The question is at which biaxial strain in the (0001) plane the band gap of KNbO3 (R3m) reaches 2.15 eV, within 0.01 eV. It is answered by calculations with PBE in SIESTA. At settings other than -2.25, -1.5, -0.75 and 0 %, no runs could be done.

The calculation at -0.75 % serves as a starting point and gives 2.10 eV. The value lies below the target. To establish the direction of change, a further run is made at 0 %, which yields 2.15 eV. This lies within the tolerance, and the search ends after two runs.